Calculations with PBE, run in Quantum ESPRESSO 7.5, are used to find the thickness of a film with (11-20) faces that gives Al2PN (P3m1) an ionisation energy of 5.319 eV within 0.030 eV. Runs can be carried out at the following settings only: 3.5, 5.2, 7 and 8.7 Å.

At 3.5 Å, the first calculation yields 5.692 eV. The first value, obtained at the extreme setting, exceeds the target. Only one side is left open, and the next run, with 7 Å, gives 5.323 eV. This agrees with the target of 5.319 eV within the tolerance. The search stops.